# Search over biaxial strain in the (001) plane for a target mean nearest-neighbour distance of Zn2PdPt (Pmmm)

It is to be determined at which biaxial strain in the (001) plane the mean nearest-neighbour distance of Zn2PdPt (Pmmm) is 2.6548 Å, with a tolerance of 0.0020 Å. WC calculations in SIESTA are used for this. Runs are possible at -2, -1, 0, +1 and +2 % and at no other settings.

A first run was made at -2 %, giving 2.6185 Å.
With the value so far being too low, the search is moved towards -1 %, because stretching a crystal usually moves its atoms apart. This run gives 2.6287 Å.
A linear estimate from the last two runs places the target near +1.6 %. The closest available setting is +2 %, where 2.6665 Å was obtained.
Drawing a straight line through the last two results gives about +1.1 % for the target. At +1 %, the nearest setting available, 2.6535 Å was found.
The value is accepted, since it falls within the tolerance of the target. The search ends after four runs.